Biaxial strain in the (0001) plane as a route to a target minimum direct gap in W3MoS8 (P-6m2)

For W3MoS8 (P-6m2), the aim is a minimum direct gap of 1.907 eV, within 0.010 eV, and the biaxial strain in the (0001) plane needed for it is sought through calculations with PBE+D3(BJ) in VASP. Runs could be performed at -4.5, -3, -1.5 and 0 % and at no other settings.

The first run, at -4.5 %, gives 1.928 eV.

With the first run placed at the extreme end of the range and its result too high, the search could only move in one direction. -3 % was therefore tried next, giving 1.879 eV. For the neighbouring settings -4.5 % and -3 %, the results fall on either side of 1.907 eV and both lie outside the tolerance. -4.5 % is the closer, with 1.928 eV. A straight line between the two results meets the target at about -3.9 %.